# Searching crystals that contain phosphorus for a chosen minimum optical phonon frequency

Using PET-OMat-S+D3(BJ) in UPET 0.3.1, we calculate the minimum optical phonon frequency of 13 crystals that contain phosphorus one at a time until one reaches 55.71 cm⁻¹, within 2.00 cm⁻¹.

As a starting point, the following table gives the bulk modulus of each candidate, taken from earlier calculations.

```
candidate  structure  bulk modulus (GPa)
Al5B2P7         Imm2                 102
Rb4CdAsP         R3m                  14
Be2PI           P3m1                  42
GaIn5P6         P3m1                  67
In5As4P           Cm                  56
Al2GaP2N       I-4m2                 106
Ga2AsP           R3m                  75
Ga2AsP          P3m1                  73
Ga5InP6           Cm                  78
YPS4             I-4                  29
Al4AsP3        P-4m2                  84
Sr2P2CCl2       C2/m                  33
CuSi2P3         Imm2                 102
```

Among crystals that contain phosphorus, a higher bulk modulus has mostly gone together with a higher minimum optical phonon frequency in earlier results, and the search makes use of this.

For Rb4CdAsP, the first candidate, the calculated minimum optical phonon frequency is 30.76 cm⁻¹. That falls short of the target, which points to a higher bulk modulus. The next candidate is Be2PI (42 GPa), and it yields 57.23 cm⁻¹. The search thus ends with this crystal, which matches the target of 55.71 cm⁻¹ within the tolerance. In total it took two runs.